For BaTiO3 (R3m), I look for the biaxial strain in the (11-20) plane at which the volume per atom comes to 12.60 Å³, within 0.03 Å³, using TPSS in VASP. Keep in mind that the setup allows -1.6, -0.8, 0, +0.8 and +1.6 % and nothing else.

The first result, at 0 %, is 12.87 Å³. The value so far is too high. Since stretching a crystal usually gives it more volume, I move to −0.8 %, which gives 12.73 Å³. From the last two runs, a linear estimate gives about −1.54 %. The nearest available setting is −1.6 %, and there I get 12.58 Å³. That result is close enough to 12.60 Å³, and the search ends after three runs.